On the biaxial strain in the (11-20) plane required for a target in-plane stress in AlGaO3 (R3c)

This section determines the biaxial strain in the (11-20) plane at which the in-plane stress of AlGaO3 (R3c) reaches -4.7 GPa, within 0.9 GPa. The answer is obtained from PBEsol calculations in VASP. The available runs are restricted to the settings -2, -1, +1 and +2 %.

The search starts at -2 %, where the result is -9.4 GPa.

It is known that more stretching needs more tensile stress. With the present value too low, the appropriate next setting is -1 %, and it gives -4.5 GPa. The value is within the tolerance of the target, so the search stops here, after two runs in total.